Among 10 crystals that contain molybdenum, we look for one with a density of 7.85 g/cm³, to within 0.10 g/cm³. Candidates are calculated one after another with PBE+D3(BJ) in GPAW.

The candidates, with their known mean atomic mass:

```
candidate	mean atomic mass (u)
TaMo3Se3S5 (Pm)	72.2
Mo2Sn2SeS7 (P3m1)	61.1
Mo2Te3Se (P3m1)	108.9
TaMoTe2S2 (P-6m2)	99.4
MoSeS (Pc)	69.0
MoTeSe (Pmn2_1)	100.8
NbMoS4 (P2/m)	52.8
MoSnSe2S2 (Pm)	72.8
TaMo2SnS8 (P-6m2)	62.3
MoSbF (P-6m2)	78.9
```

In earlier results for crystals that contain molybdenum, the mean atomic mass and the density mostly rise together: a higher mean atomic mass, a higher density. This trend guides the search among the candidates.

First candidate: MoSeS, with 6.21 g/cm³.

To raise the result, TaMoTe2S2 is taken next, with a higher mean atomic mass of 99.4 u. It gives 7.86 g/cm³.

The tolerance is met, and the search ends with this crystal.